# Search among crystals of four elements for a crystal with a given maximum zone-centre phonon frequency without LO shift

I want to find, among 10 crystals of four elements, one with a maximum zone-centre phonon frequency without LO shift of 390 cm⁻¹, within 7 cm⁻¹. I compute the candidates one after another with GFN1-xTB in tblite. Known values of the mean nearest-neighbour distance, from earlier calculations, for each candidate:

| candidate | structure | mean nearest-neighbour distance (Å) |
|---|---|---|
| ScGa3In4N8 | Pm | 2.0237 |
| TaW2MoS8 | P-6m2 | 2.4325 |
| Ti2MoSnS8 | C2/m | 2.3594 |
| Ga4SbAs2P | P-42m | 2.4957 |
| Al6GaAs6N | Cm | 2.2857 |
| Al3Ga2As4N | I-4m2 | 2.3178 |
| Ga2InAs2P | I-4m2 | 2.4746 |
| AlInAsP | R3m | 2.4077 |
| In4SbAsP2 | I-42m | 2.6214 |
| Al7InAs3P5 | Cm | 2.3944 |

Guide for the search: among crystals of four elements, earlier results show that a larger mean nearest-neighbour distance mostly comes with a lower maximum zone-centre phonon frequency without LO shift.

Run 1: In4SbAsP2, with a maximum zone-centre phonon frequency without LO shift of 322 cm⁻¹. The last value is too low. I continue with Ga2InAs2P, whose mean nearest-neighbour distance of 2.4746 Å is smaller, and get 320 cm⁻¹. For Ga2InAs2P, the value went the wrong way, contrary to the rule of thumb, so the mean nearest-neighbour distance does not decide everything. I go on. Since the result falls short of the target, I choose Ti2MoSnS8, with a smaller mean nearest-neighbour distance of 2.3594 Å. It yields 354 cm⁻¹. Linear estimate from the last two results: the target at a mean nearest-neighbour distance near 2.2374 Å. The closest remaining candidate is Al6GaAs6N, with 2.2857 Å, and it yields 495 cm⁻¹. From a straight line through the previous two points, I expect the target at a mean nearest-neighbour distance of roughly 2.3406 Å. I calculate Al3Ga2As4N (2.3178 Å), the nearest one left, and obtain 387 cm⁻¹. With this crystal the target is met, and I end the search after five runs.